Finding the biaxial strain in the (10-10) plane that gives K4ZnBiAs (R3m) a chosen volume per atom

We want to find the biaxial strain in the (10-10) plane at which K4ZnBiAs (R3m) has a volume per atom of 40.876 Å³, within 0.060 Å³. To find it, we use calculations with r2SCAN, carried out in the unnamed plane-wave code. Calculations are available only at the following settings: -1, -0.5, 0, +0.5 and +1 %.

The first run, at +1 %, gives 41.161 Å³.

The value so far is too high. Since stretching a crystal usually gives it more volume, the next setting should lie on the side this indicates, so we try +0.5 %. It gives 40.866 Å³.

This lies close enough to the target, and we stop here.

Interpolated between the runs, the value would equal 40.876 Å³ at about +0.517 %.